Here I try to find, out of 11 films with (001) faces, one whose ionisation energy is 6.02 eV within 0.04 eV. Each candidate is calculated separately with PBEsol in GPAW. I used structures that had been relaxed beforehand with PBE.

The band gap of each candidate is known from earlier calculations and is listed below.

| candidate | crystal structure | film | band gap (eV) |
|---|---|---|---|
| BaF2(001) | Pnma | 16.0 Å | 5.94 |
| CsI3(001) | Pnma | 15.7 Å | 1.79 |
| Zr3Ti3Se4O8(001) | – | 8 Å, Se at the surface | 0.99 |
| PbF2(001) | Pnma | 11.5 Å | 4.22 |
| Sn(001) | diamond | 10.0 Å, H-capped | 0.40 |
| GeO2(001) | – | 11 Å, O at the surface | 2.10 |
| MgC2(001) | I4/mmm | 8.4 Å | 2.77 |
| ZrTiO4(001) | – | 8 Å, O at the surface | 2.45 |
| HfTiO4(001) | P2/c | 5.1 Å | 2.69 |
| HfO2(001) | P2_1/c | 13.2 Å | 3.74 |
| ZrGeSO3(001) | – | 11 Å, S at the surface | 0.98 |

In earlier results for films with (001) faces, the ionisation energy mostly rises with the band gap, so a larger band gap points to a higher ionisation energy. I picked candidates on that basis. For ZrTiO4(001), the first candidate, I get 6.26 eV. The result is too high. I move to a smaller band gap and try CsI3(001) (1.79 eV), which gives 6.01 eV. So this crystal is the one I was looking for, found after two runs.